Search among films with (100) faces for a given ionisation energy

This entry seeks a crystal with an ionisation energy of 4.46 eV, within 0.10 eV, among 12 films with (100) faces. Each candidate is calculated in turn with rSCAN, using GPAW 26.7.0. The calculations start from structures relaxed beforehand with PBEsol.

The band gap of each candidate is known from earlier calculations and is listed below.

| candidate | crystal structure | film | band gap (eV) |
|---|---|---|---|
| TiO2(100) | P4_2/mnm | 4.6 Å | 3.72 |
| CsSrBr3(100) | Pnma | 8.4 Å | 4.84 |
| GaInTeS(100) | Pmn2_1 | 8.2 Å | 0.63 |
| AlGa2As3(100) | Imm2 | 10.1 Å | 1.04 |
| CuAsS(100) | Pnma | 11.3 Å | 0.28 |
| GaAlP2(100) | Pmn2_1 | 5.8 Å | 1.41 |
| BaLiTeF(100) | P4/nmm | 4.5 Å | 2.56 |
| BaCu2S2(100) | I4/mmm | 7.7 Å | 0.69 |
| AlGaO3(100) | C2/m | 11.8 Å | 3.97 |
| Zn3Se2S(100) | Cmc2_1 | 5.9 Å | 2.98 |
| SiGe(100) | Iba2 | 6.8 Å, H-capped | 0.78 |
| HfO2(100) | P4_2/nmc | 10.7 Å | 4.28 |

For films with (100) faces, earlier calculations indicate that the ionisation energy is mostly higher where the band gap is larger. The selection of candidates follows this trend. AlGaO3(100) is taken first. Its ionisation energy is 7.56 eV. With the result above the target, CuAsS(100) follows, having a band gap of 0.28 eV, which is smaller. Its result is 4.51 eV. That result is within the tolerance, and this crystal is therefore the one sought.